The target was a mean nearest-neighbour distance of 2.4347 Å for Sc3InB (Pm-3m), within 0.0050 Å, reached by varying the pressure. The calculations used r2SCAN in GPAW. Runs were possible only at 0, 3, 6 and 12 GPa.

The search started at 0 GPa, which gave 2.5338 Å.

The last value came out too high. As pressure usually brings the atoms closer together, the appropriate side was clear, and 3 GPa produced 2.5053 Å.

The last two results, joined by a straight line, pointed to about 10.4 GPa. The nearest setting was 12 GPa, which gave 2.4375 Å.

That met the target of 2.4347 Å within the tolerance, which closed the search.